### Matching the band gap of SnH5CI3N2 (Amm2) to a target through the strain along [001] under uniaxial stress

Using VASP and PBE0, we sought the strain along [001] under uniaxial stress at which the band gap of SnH5CI3N2 (Amm2) comes to 2.04 eV, with a tolerance of 0.01 eV. Relaxation of the structures was done earlier with r2SCAN. The possible settings are -2.4, -1.2, 0, +1.2 and +2.4 %, and no others.

A first calculation at −2.4 % yields 1.90 eV. Since the first run was already at an end of the range and came out too low, all remaining settings lie on one side. −1.2 % is next and gives 1.97 eV. A linear estimate from the last two runs puts the target at about 0.0 %, so we run the closest setting, 0 %, and get 2.04 eV. That is within tolerance, so no further run is needed. The search took three runs.